**Matching a chosen substitution energy within aluminium-doped crystals that contain mercury**

The search covers 10 aluminium-doped crystals that contain mercury, looking for a substitution energy of 0.72 eV give or take 0.09 eV. Each candidate is calculated in turn, with MACE-MPA-0 in MACE 0.3.16.

The table lists the distance to the site's neighbours for each candidate, taken from earlier calculations.

| candidate | crystal structure | defect | mean distance to neighbours (Å) |
|---|---|---|---|
| Cd3Hg3Te4Se2 | Cm | Al-doped, cell of 24 atoms | 2.695 |
| KHgAs | P6_3/mmc | Al-doped, cell of 24 atoms | 2.503 |
| Zn2CdHgS4 | P3m1 | Al-doped, cell of 32 atoms | 2.329 |
| MgHgS2 | P-4m2 | Al-doped, cell of 32 atoms | 2.303 |
| Zn3Hg3Te2Se3S | P31m | Al-doped, cell of 36 atoms | 2.542 |
| HgZnTe2 | P6_3mc | Al-doped, cell of 32 atoms | 2.721 |
| Cd3HgS4 | Amm2 | Al-doped, cell of 32 atoms | 2.302 |
| Mg5Hg3 | P6_3/mcm | Al-doped, cell of 32 atoms | 3.039 |
| GaHg2PtPb2 | R-3m | Al-doped, cell of 24 atoms | 2.906 |
| CdHgS2 | R3m | Al-doped, cell of 28 atoms | 2.301 |

Earlier results suggest a rule for aluminium-doped crystals that contain mercury. Those with a larger distance to the site's neighbours mostly show a higher substitution energy, and the next candidate is picked accordingly.

Al-doped Zn3Hg3Te2Se3S is calculated first and gives −0.06 eV. The result falls short. Choosing a larger distance to the site's neighbours leads to Al-doped HgZnTe2 (2.721 Å), which gives 0.45 eV. Below the target, so the search moves to a larger distance to the site's neighbours. Al-doped GaHg2PtPb2, with 2.906 Å, gives 0.19 eV. Al-doped GaHg2PtPb2 does not follow the guide: its result is further off. Distance to the site's neighbours alone does not decide the matter, and the search continues. Since the value is too low, Al-doped Mg5Hg3 is chosen for its larger distance to the site's neighbours of 3.039 Å. Its result is 0.70 eV. The crystal matches the target of 0.72 eV, so no further crystals need checking.